At which share of Hg replaced by Cd does the transverse speed of sound of HgSe (zinc blende) come to 1.52 km/s, to within 0.02 km/s? Calculations with PBEsol in Quantum ESPRESSO are used to find out. Runs are limited to 0, 25, 50, 75 and 100 %.

A first calculation at 0 % yields 1.33 km/s. Starting from an end setting gave a result that is too low. The search therefore proceeds in the one direction left open, to 25 %, where the result is 1.39 km/s.

A linear estimate from the last two points puts the target near 79 %. The run at 75 %, the closest available setting, gives 1.53 km/s. The deviation from the target is within the tolerance, which ends the search.

For reference, the runs are tabulated below in the order in which they were carried out.

| share replaced (%) | transverse speed of sound (km/s) |
|---|---|
| 0 | 1.33 |
| 25 | 1.39 |
| 75 | 1.53 |